# Setting the strain along [001] under uniaxial stress for a given minimum direct gap of AlGa2N3 (Immm)

The minimum direct gap of AlGa2N3 (Immm) is to be brought to 2.000 eV, within 0.020 eV, by choice of the strain along [001] under uniaxial stress. Runs at several settings are calculated with r2SCAN in VASP 6.6.1. Only the settings -1, -0.5, 0, +0.5 and +1 % can be used for the runs.

The first run is made at 0 %, and 2.044 eV is obtained. This lies above the target. To see which way to go, a second run is made at −1 %, which gives 2.200 eV.

The linear estimate from the last two runs is about +0.28 %. At +0.5 %, the closest setting available, 1.964 eV is obtained. Since no setting lies between 0 % and +0.5 %, and neither of their results is within the tolerance of the target, the search stops here. The target of 2.000 eV is bracketed by the two results. The closest result is 1.964 eV, at +0.5 %, and a straight-line estimate gives about +0.28 % for 2.000 eV.